**Finding the strain along [111] under uniaxial stress that gives GaAs (zinc blende) the wanted volume per atom**

I want to find the strain along [111] under uniaxial stress at which the volume per atom of GaAs (zinc blende) reaches 22.53 Å³, within 0.03 Å³, using bond-order calculations in LAMMPS 22 Jul 2025. I can only run the calculations at -4.5, -3, -1.5 and 0 %.

First setting tried: 0 %. Result: 22.71 Å³.

Result is too high. From physics, stretching a crystal usually gives it more volume. Next I ran −1.5 %, and it gave 22.54 Å³.

Close enough to 22.53 Å³. Search done.